Among 14 films that contain selenium, a crystal with an electron affinity of 4.7 eV (tolerance 0.1 eV) is sought. Candidates are calculated one after the other with r2SCAN using the unnamed plane-wave code. All crystal structures had first been relaxed with PBEsol before the values were calculated. Earlier calculations have given the band gap for every candidate. These values are collected below.

```
candidate	crystal structure	film	band gap (eV)
Mg5Se2S3(010)	Cm	4.1 Å	3.9
HfSe2(001)	P2_1/c	16.2 Å	1.2
HfTiSe4(010)	Pc	19.4 Å	0.5
InAgSe2(100)	P4/nmm	7.9 Å	0.2
GeBi2Te2Se2(10-11)	R-3m	3.6 Å	0.3
Zn5TeSe2S2(010)	Imm2	4.0 Å	2.3
CdSe(10-10)	wurtzite	18.6 Å	1.4
Pb2SeS(10-10)	R-3m	6.1 Å	0.2
Bi2Se3(010)	Pnma	8.2 Å	1.5
Na2CeYSe4(010)	C2/m	4.2 Å	0.9
Ge4Sn2Te3Se3(010)	Cm	12.5 Å	0.6
SnPb4Se5(11-20)	R-3m	4.3 Å	1.6
Zn2SeS(010)	Cm	9.7 Å	2.7
GaCuSe2(110)	I-42d	5.9 Å	0.8
```

Among films that contain selenium, those with a larger band gap have mostly been found to have a smaller electron affinity. The choice is guided accordingly.

1. Starting with Ge4Sn2Te3Se3(010), the result is 4.0 eV.
2. As the value lies below the target, InAgSe2(100) is selected, having a smaller band gap of 0.2 eV. It gives 4.7 eV.

This is the crystal that was sought, and the search ends after two runs.